For 12 crystals that contain aluminium, the formation energy is calculated with PBE in VASP, candidate by candidate, until one reaches −1.7182 eV/atom within 0.1000 eV/atom. Earlier calculations provide the volume per atom for the candidates as follows.

\begin{tabular}{lrr}
\hline
candidate & structure & volume per atom (Å³) \\
\hline
Al2In2Sb3N & Cmm2 & 26.6 \\
AlCo2Ag2Sb & P3m1 & 16.6 \\
AlIn3N4 & Pm & 14.6 \\
YScAl8In2N12 & Cm & 12.2 \\
AlAg & CsCl type & 16.9 \\
Nb3AlC2 & P6\_3/mmc & 13.5 \\
LiAlSn2O6 & Pmm2 & 12.6 \\
MnAlFe2 & Heusler & 11.4 \\
LaTiAl2O6 & R32 & 10.4 \\
NbAlSi2O8 & I-4m2 & 9.9 \\
LuYAl2O6 & Pm & 11.7 \\
BaZrAl4Si4 & P2/m & 21.0 \\
\hline
\end{tabular}

In crystals that contain aluminium, the formation energy is mostly higher when the volume per atom is larger, as earlier results show. The search uses this trend to pick candidates.

The search starts with AlAg, which gives 0.0326 eV/atom. With the value too high, NbAlSi2O8 follows, with a smaller volume per atom of 9.9 Å³. It yields −2.6647 eV/atom. A straight line through the last two results puts the target at a volume per atom of about 12.4 Å³. Of the remaining candidates, LiAlSn2O6 comes nearest, at 12.6 Å³, and gives −1.7445 eV/atom. The value meets the target −1.7182 eV/atom within the tolerance, so this crystal is the result of the search.